Finding the pressure at which Pb (fcc) reaches a target lattice parameter a

Problem: for Pb (fcc), which pressure brings the lattice parameter a to 4.895 Å within 0.006 Å? Each trial is an r2SCAN+rVV10 calculation in VASP. The available settings are limited to 0, 1, 2 and 4 GPa.

Run 1, at 0 GPa, gives 4.954 Å. With the value too high and given that pressure usually shortens the lattice parameters, the search moves to 1 GPa. Result: 4.922 Å. By a straight line through the last two runs, the target lies at about 1.8 GPa. Running 2 GPa, the closest available, yields 4.892 Å. This is within the tolerance, and the search stops here, after three runs.

The table below collects each run in turn, from first to last.

<table>
<tr><th>pressure (GPa)</th><th>a (Å)</th></tr>
<tr><td>0</td><td>4.954</td></tr>
<tr><td>1</td><td>4.922</td></tr>
<tr><td>2</td><td>4.892</td></tr>
</table>